Screening of crystals that contain caesium for a target minimum direct gap

A minimum direct gap of 2.796 eV, within 0.100 eV, is sought among 11 crystals that contain caesium. For this purpose, the candidates are calculated individually with CP2K 2026.2 at the PBE level. For all candidates, the mean atomic mass is available beforehand. The values are listed below.

```
candidate             mean atomic mass (u)
CsSnI2Cl (P4/mmm)                   108.17
CsTlBr3 (Fm-3m)                     115.40
Cs2YAgBr6 (Fm-3m)                    94.20
Cs3NbO8 (I-42m)                      51.64
CsScWMoO8 (P3m1)                     48.80
Cs2Pb2Br3Cl3 (P-4m2)                102.63
CsLuS2 (R-3m)                        93.00
CsAu3SbCl (P3m1)                    146.84
Cs2AlCuCl6 (Fm-3m)                   56.90
CsScHf2O6 (P4/mmm)                   63.08
Cs4TaBiF12 (P-3m1)                   63.86
```

The choice of the next candidate was guided by earlier results for crystals that contain caesium, according to which the minimum direct gap mostly falls as the mean atomic mass rises.

Starting with CsTlBr3, a value of 0.965 eV is obtained.

With the result below the target, Cs4TaBiF12 is selected next for its lower mean atomic mass of 63.86 u. This yields 2.796 eV.

This is within the tolerance of the target, 2.796 eV, and this crystal is therefore identified as the one sought. The search ended after two runs.